The question here is at which share of Te replaced by S the volume per atom of HgTe (zinc blende) reaches 30.8 Å³, within 0.5 Å³. Calculations with PET-OMAD-S in UPET answer it. One thing to be aware of is that the setting cannot be varied freely. Runs are possible at 0, 25, 50, 75 and 100 % and at no other values.

At 75 %, the starting point, the result is 27.5 Å³. The value is too low, but a single run cannot show which way the setting should change. A second run at 100 % gives 25.3 Å³. The value moved away from the target, so I went the other way, to 50 %, which gives 29.8 Å³. Still not there, although the change went the right way. The next setting is 25 %, further on, and it gives 32.2 Å³. Between 25 % and 50 % there is no setting left to try, and neither result is within the tolerance of the target. The target, 30.8 Å³, lies between them. The nearest result is that of 50 %, 29.8 Å³, and a linear interpolation puts the crossing at about 40 %.

The table below collects all of these runs, in the sequence in which they were carried out.

| share replaced (%) | volume per atom (Å³) |
|---|---|
| 75 | 27.5 |
| 100 | 25.3 |
| 50 | 29.8 |
| 25 | 32.2 |